The task is to find, among 10 crystals of two elements, a crystal whose density is 9.264 g/cm³ within 0.500 g/cm³. Each candidate is calculated in turn with r2SCAN, using VASP. The mean atomic mass of each candidate is already known and is given in the table below.

```
candidate,mean atomic mass (u)
HgS (rock salt),116.33
In2O3 (P2_1/m),55.53
ZnAu (CsCl type),131.18
MgMn (CsCl type),39.62
Be2Pd3 (I4/mmm),67.46
RhIr (Pmm2),147.56
Rb3Sb (P6_3/mmc),94.54
GaP (NiAs type),50.35
Ge7Pb (Pmm2),89.45
GaAu2 (I4/mmm),154.55
```

Earlier results for crystals of two elements show that those with a higher mean atomic mass mostly have a higher density. We use this to guide the choice.

Starting with In2O3, the calculation gives 7.571 g/cm³. The result is below the target. The next candidate should have a higher mean atomic mass, and Be2Pd3, at 67.46 u, gives 9.401 g/cm³. This crystal is therefore the one we wanted, found after two runs.